### Tuning the density of ZnSiN2 (P-6m2) by pressure

Aim: find the pressure at which ZnSiN2 (P-6m2) has a density of 4.402 g/cm³ (tolerance 0.020 g/cm³). Method: r2SCAN+rVV10, run in VASP. Possible settings for the runs: 0, 1.5, 3 and 6 GPa only.

First run at 0 GPa: 4.302 g/cm³. The result is too low, and pressure raises the density. Moved to 1.5 GPa accordingly, which gives 4.388 g/cm³. Inside the tolerance, so search finished. Total: two runs.